# The lattice parameter a of Mg2Cd2TeS3 (Pmmm) and the pressure needed to reach a given value

Our aim is to find the pressure at which Mg2Cd2TeS3 (Pmmm) has a lattice parameter a of 3.8718 Å, within 0.0060 Å. To this end we carry out a series of r2SCAN calculations in VASP. The calculations, however, can be carried out only at 0, 2, 4 and 8 GPa, so any answer has to come from among these settings.

The first run, at 0 GPa, gives 3.9016 Å. So far the result is too high. Physics tells us that pressure usually shortens the lattice parameters, and following that hint we move to 4 GPa, where the value comes out at 3.8392 Å.

The straight line through the two most recent runs crosses the target at about 1.9 GPa. Taking the closest available setting, 2 GPa, we find 3.8692 Å. Since this is within the tolerance of the target, the search ends at this point.

For reference, the runs discussed above are gathered in the following table in the order in which they were made.

```
pressure (GPa)   a (Å)
0               3.9016
4               3.8392
2               3.8692
```